### Finding a crystal with a given electron affinity among films that contain oxygen

Which of 13 films that contain oxygen has an electron affinity of 4.872 eV, within 0.100 eV? The electron affinity is calculated for one candidate at a time, with PBE in GPAW with local orbitals. The crystal structures were relaxed beforehand with a different method, PBEsol. The table below gives the band gap for each candidate. The values come from earlier calculations.

```
candidate     crystal structure                    film  band gap (eV)
SiGeO4(100)              Pmn2_1                   4.2 Å           0.33
Hf2WO6(010)                   –   8 Å, W at the surface           1.50
HfTiO4(100)                  C2                   4.8 Å           3.80
Ga2O3(10-11)               R-3c                   8.3 Å           1.94
ZnO(001)              rock salt                   4.3 Å           0.85
In2O3(0001)                R-3c                   9.7 Å           1.48
ZrHf2O6(010)                  –  8 Å, Zr at the surface           2.02
GeO2(100)              P4_12_12                   5.0 Å           3.70
SiO2(001)                     –   9 Å, O at the surface           4.01
ZrHfO4(010)                Pmmn                   5.4 Å           2.38
CaTiO3(001)                Pnma                   5.3 Å           3.03
TiZnO3(0001)                R-3                   9.2 Å           3.12
TeO2(101)              P4_32_12                   8.1 Å           2.18
```

Earlier results for films that contain oxygen help here. In these, the electron affinity is mostly smaller when the band gap is larger.

Start with ZrHf2O6(010). The result is 1.594 eV. This is too low, so we need a smaller band gap. SiGeO4(100) has 0.33 eV. Its result is 6.625 eV. Linear estimate for the band gap: about 0.92 eV. Nearest remaining candidate: ZnO(001), with 0.85 eV. Result: 4.392 eV. Answer: none. After three runs, the wanted band gap should fall between 0.33 eV and 0.85 eV. None of the remaining candidates has a band gap in that interval. The nearest result was ZnO(001)'s, at 4.392 eV.